Candidates among crystals that contain magnesium for a chosen effective electron mass

This entry records a search among 9 crystals that contain magnesium for one with an effective electron mass of 0.19 mₑ, within 0.01 mₑ. Candidates are calculated one after another with PBEsol+D3, using GPAW. Previously calculated values of the band gap are as follows for each candidate.

| candidate | structure | band gap (eV) |
|---|---|---|
| MgSe | rock salt | 1.809 |
| Li4Mg4Bi3As | P-43m | 0.601 |
| MgO | rock salt | 4.807 |
| Mg3ZnSe4 | P-43m | 2.200 |
| Mg2AsI | R3m | 0.749 |
| MgF2 | rutile | 6.957 |
| Li4Mg4BiAs3 | P-43m | 0.572 |
| MgS | rock salt | 2.763 |
| MgSe | wurtzite | 2.626 |

For crystals that contain magnesium, previous results suggest that the effective electron mass is mostly larger when the band gap is larger, and the candidates are chosen with this in mind. Starting with Mg3ZnSe4, the result is 0.17 mₑ. This is too low, so a crystal with a larger band gap is tried next: MgSe (wurtzite), whose band gap is 2.626 eV. It gives 0.19 mₑ. This is the crystal that matches 0.19 mₑ, so the search finishes here.